**Adjusting the strain normal to the plane of BaSr2Sn3O9 (P4/mmm) by biaxial strain in the (001) plane**

This section follows a search for the biaxial strain in the (001) plane at which the strain normal to the plane of BaSr2Sn3O9 (P4/mmm) equals 0.9 % within 0.1 %, using rigid-ion Morse in LAMMPS 22 Jul 2025. We cannot choose the setting freely, because runs are possible only at -1.6, -0.8, +0.8 and +1.6 %.

A first calculation at -1.6 % yields 1.1 %.

Our current result is too high. We know from physics that a crystal that is stretched in a plane usually gets thinner across it. This points to -0.8 % as the next setting, and the calculation gives 0.5 %.

The search therefore ends without a setting that reaches the target within the tolerance. The results for -1.6 % and -0.8 %, which sit next to each other in the range, bracket the target of 0.9 %, but both lie outside the tolerance. The best we can report is -1.6 %, with 1.1 %, and a linear interpolation places the target at roughly -1.33 %.